# Target volume per atom for Si14GeSn (P-42m): search over the biaxial strain in the (001) plane

This section finds the biaxial strain in the (001) plane that gives Si14GeSn (P-42m) a volume per atom of 20.970 Å³. The tolerance is 0.040 Å³. PBE calculations in VASP 6.6.1 are used. Calculations can be done at -1.6, -0.8, 0, +0.8 and +1.6 % only.

We start at 0 %. The result is 21.418 Å³. The last result is too high, and stretching a crystal usually gives it more volume. The next setting is -0.8 %. It yields 21.201 Å³.

Drawing a straight line through the last two results gives about -1.65 %. At -1.6 %, the nearest setting, the result is 20.985 Å³. That is close enough to 20.970 Å³. No further runs are needed.

The following table gives every run in sequence.

| strain (%) | volume per atom (Å³) |
|---|---|
| 0 | 21.418 |
| -0.8 | 21.201 |
| -1.6 | 20.985 |